**Screening crystals that contain bismuth by formation energy**

This page tracks a search among 12 crystals that contain bismuth. The goal is a formation energy of -1.042 eV/atom, give or take 0.060 eV/atom. Candidates are calculated one by one with PBE in VASP 6.6.1. The volume per atom of every candidate is already known from earlier calculations. Here they are.

```
candidate              volume per atom (Å³)
Ho5Ni2Bi (I4/mcm)                     24.63
Nd5CoBi9 (P4/n)                       31.23
Cs2BiSbO4 (C2)                        25.83
AlNiBi2O6 (P4/mmm)                    11.05
BiPO4 (Cmmm)                          11.93
Cd3BiSb (Cmme)                        33.43
CePtBi (half-Heusler)                 27.07
Ca2TaBiO6 (Pmm2)                      17.12
Rb4CuBiBr3 (P-6m2)                    48.94
GaPb6Bi (R-3m)                        30.75
La2Y2Bi3Sb (Pmm2)                     33.83
K4VBi2 (Cmcm)                         42.81
```

The choice is guided by earlier results for crystals that contain bismuth. They show that a larger volume per atom mostly comes with a higher formation energy.

We start with BiPO4. The result is -1.260 eV/atom.

The result is below the target. The next candidate should have a larger volume per atom. We take Ca2TaBiO6, whose volume per atom is 17.12 Å³, and get -2.408 eV/atom.

With Ca2TaBiO6, the value moved away from the target. This shows that the volume per atom is only a rough guide. Since the value is too low, we look for a larger volume per atom. La2Y2Bi3Sb has 33.83 Å³. It gives -1.038 eV/atom.

This is the crystal the search was after. It took three runs to find it.